Searching crystals of space group I2_12_12_1 for a target volume per atom

The target is a volume per atom of 29.681 Å³, within 0.400 Å³, and the candidates are 12 crystals of space group I2_12_12_1. Calculations with PET-OMat-S in UPET are run for one candidate after another. The candidates are listed below together with their mean atomic mass, which does not need to be calculated.

| candidate | mean atomic mass (u) |
|---|---|
| GeSn | 95.7 |
| InAgTeS | 95.6 |
| MgSnSbP | 73.9 |
| AlIn3P4 | 61.9 |
| ZnHg2Te3 | 141.6 |
| In2SbAs | 106.6 |
| MgSnBiP | 95.7 |
| SiGe2SnC4 | 42.5 |
| ZnSnTeC | 80.9 |
| SiSn | 73.4 |
| MgSnAsP | 62.2 |
| InAgAsCl | 83.3 |

Among crystals of space group I2_12_12_1, a higher mean atomic mass has mostly gone with a larger volume per atom in earlier results. This trend guides the choice of candidates. The search begins with MgSnBiP, which gives 31.232 Å³. To bring the value down, the next candidate should have a lower mean atomic mass. The choice is InAgTeS, at 95.6 u, which gives 29.764 Å³. The search is complete after two runs, because this crystal matches the target within the tolerance.